### Reaching a set maximum zone-centre phonon frequency without LO shift in CoCl2 (single layer) by changing the biaxial strain in its plane

Target: a maximum zone-centre phonon frequency without LO shift of 226 cm⁻¹ for CoCl2 (single layer), with a tolerance of 1 cm⁻¹. We vary the biaxial strain in its plane and calculate each case with PBE in GPAW 26.7.0. Only 0, +1.2, +2.4 and +3.6 % are possible settings for a run here.

Starting from 0 %, we obtain 244 cm⁻¹. The first run used an end of the available range and gave a value above the target. Only settings on one side remain, so +1.2 % is run next. It gives 237 cm⁻¹. Fit a straight line to the last two results and the target lands at roughly +3.1 %. At +3.6 %, the nearest setting, we get 226 cm⁻¹. That is inside the tolerance. No further runs are needed.